The question here is which biaxial strain in the (001) plane sets the in-plane stress of Co3SnC (Pm-3m) to 8.8 GPa, within 1.0 GPa, and we answer it with PBE calculations in GPAW 26.7.0. Only the settings -2.4, -1.2, +1.2 and +2.4 % are open to calculation.

The search begins at +1.2 %, where the result is 4.5 GPa.

The current result is too low. It is known that more stretching needs more tensile stress. The search accordingly steps to +2.4 %, where the value becomes 8.5 GPa. This lies within the tolerance of the target, so the search ends.